## Finding the biaxial strain in the (110) plane that gives SnO2 (rutile) a set maximum zone-centre phonon frequency without LO shift

The maximum zone-centre phonon frequency without LO shift of SnO2 (rutile) depends on the biaxial strain in the (110) plane. We look for the setting that gives 833.2 cm⁻¹, within 2.0 cm⁻¹. Each run uses rigid-ion Morse in LAMMPS 22 Jul 2025. We can run the calculation only at -0.75, 0, +0.75 and +1.5 %.

The search starts at 0 %, with a result of 857.3 cm⁻¹. The result lies too high. A single run cannot show the trend. We test -0.75 % and get 872.0 cm⁻¹. We draw a straight line through the last two results. It hits the target near +1.23 %. We run at +1.5 %, the closest setting, and get 834.4 cm⁻¹. That is close enough to 833.2 cm⁻¹, and we stop here after three runs.